# Volume per atom of SrScCu10 (P6/mmm) as a function of strain along [0001] under uniaxial stress

This run series determines the strain along [0001] under uniaxial stress at which the volume per atom of SrScCu10 (P6/mmm) reaches 15.39 Å³, within 0.02 Å³. Each run is a PBE calculation in GPAW. Calculations are restricted to the settings -3, -1.5, 0, +1.5 and +3 %.

The starting setting is +3 %. The calculated value there is 15.48 Å³.

The value so far is too high. Since stretching a crystal usually gives it more volume, the next setting is taken from the side this points to. That setting is +1.5 %. It gives 15.38 Å³.

The target of 15.39 Å³ is reached within the tolerance. The search stops after two runs.

Interpolation gives about +1.65 % as the setting for exactly 15.39 Å³.